# The Young's modulus of crystals of space group Pn-3m: a targeted search

This page records a search among 8 crystals of space group Pn-3m for a Young's modulus of 125.06 GPa (tolerance 5.00 GPa). Each candidate was calculated individually with PET-OMat-S as implemented in UPET.

Earlier calculations provide the mean nearest-neighbour distance for every candidate, as given in the following table.

```
candidate  mean nearest-neighbour distance (Å)
Cd3Sb2                                  2.9703
Na2O                                    2.1892
Mg3CdGe2                                2.8012
Al2NiCu5                                2.5103
Mg3ZnSi2                                2.7094
Co2SiGe3                                2.4204
Hg3As2                                  2.8449
Co2Si3Ge                                2.3594
```

For crystals of space group Pn-3m, earlier results indicate that the Young's modulus is mostly lower where the mean nearest-neighbour distance is larger. The choice of candidates follows this tendency.

Starting with Co2Si3Ge, the result is 167.59 GPa. As the result exceeds the target, the search moves to a larger mean nearest-neighbour distance. The next candidate, Al2NiCu5 (2.5103 Å), yields 107.76 GPa. Linear estimate from the last two points: target at a mean nearest-neighbour distance of about 2.4667 Å. Closest remaining candidate: Co2SiGe3, at 2.4204 Å. Result: 123.12 GPa. This is the crystal that was looked for, and the search concludes after three runs.